Exercise: at which biaxial strain in the (001) plane does the minimum direct gap of InP (zinc blende) reach 0.408 eV, within 0.020 eV? We answer this with calculations using PBEsol in VASP. A calculation is possible at -3, -1.5, 0, +1.5 and +3 %, but at no other setting.

The first setting is -3 %. The value there is 0.590 eV.
Step 2. The value from the first run is too high. That run used an end setting, so all remaining settings lie on one side of it. We take -1.5 % next. The result is 0.583 eV.
We moved in the right direction but fell short. We go on to 0 %. The result is 0.566 eV.
The direction was right. The step was too small. A run at +3 % gives 0.241 eV.
Draw a straight line through the last two results. It meets the target near +1.5 %. We run at +1.5 %, the closest setting. The result is 0.399 eV.
This value is close enough to the target of 0.408 eV. The search stops here.